## Searching among films with (11-20) faces for a prescribed surface energy

Which of 9 films with (11-20) faces has a surface energy of 0.38 J/m², within 0.07 J/m²? Calculations with PET-OMAD-S in UPET 0.3.1 answer this, one candidate at a time.

For each of the candidates, the mean nearest-neighbour distance has been determined in previous calculations. The values are as follows.

<table>
<tr><th>candidate</th><th>crystal structure</th><th>film</th><th>mean nearest-neighbour distance (Å)</th></tr>
<tr><td>CdSnP2(11-20)</td><td>P3m1</td><td>4.2 Å</td><td>2.45</td></tr>
<tr><td>ZnSiN2(11-20)</td><td>R3m</td><td>6.2 Å</td><td>1.75</td></tr>
<tr><td>GaAl3N4(11-20)</td><td>P3m1</td><td>7.8 Å</td><td>1.85</td></tr>
<tr><td>AlB3As2P2(11-20)</td><td>R3m</td><td>3.4 Å</td><td>1.95</td></tr>
<tr><td>MgHfIn2O6(11-20)</td><td>P-3m1</td><td>7.0 Å</td><td>2.03</td></tr>
<tr><td>Al5SbAs4(11-20)</td><td>R3m</td><td>6.1 Å</td><td>2.47</td></tr>
<tr><td>ScNbC2(11-20)</td><td>R-3m</td><td>4.8 Å</td><td>2.16</td></tr>
<tr><td>Na3LiS4(11-20)</td><td>P-6m2</td><td>8.6 Å</td><td>2.41</td></tr>
<tr><td>TlBiS2(11-20)</td><td>R-3m</td><td>4.1 Å</td><td>2.66</td></tr>
</table>

Earlier results for films with (11-20) faces show that those with a larger mean nearest-neighbour distance mostly have a lower surface energy. This guides the choice among the candidates.

For the first candidate, ZnSiN2(11-20), the surface energy is found to be 1.22 J/m².

This is too high, so a crystal with a larger mean nearest-neighbour distance comes next: MgHfIn2O6(11-20), whose mean nearest-neighbour distance is 2.03 Å. It gives 0.86 J/m².

The last two results, read as a straight line, place the target at a mean nearest-neighbour distance of about 2.40 Å. This points to Na3LiS4(11-20), the nearest of the remaining candidates at 2.41 Å, which gives 0.37 J/m².

The value lies within the tolerance, so this is the crystal the search was meant to find.